For Ti2SiSnO8 (Pmmm), the pressure is sought at which the effective electron mass equals 0.804 mₑ within 0.005 mₑ. All runs use PBEsol in VASP 6.6.1. Of all possible settings, only 0, 4, 8 and 16 GPa are covered by calculations.

At 0 GPa, the starting point, the result is 0.775 mₑ.

Too low a value at the very first setting, which lies at one end of the range, leaves settings on one side only. Of these, 4 GPa is tried next and gives 0.806 mₑ.

The search is complete after two runs, since the result lies within the tolerance.

Interpolation between the runs places an exact 0.804 mₑ at roughly 3.74 GPa.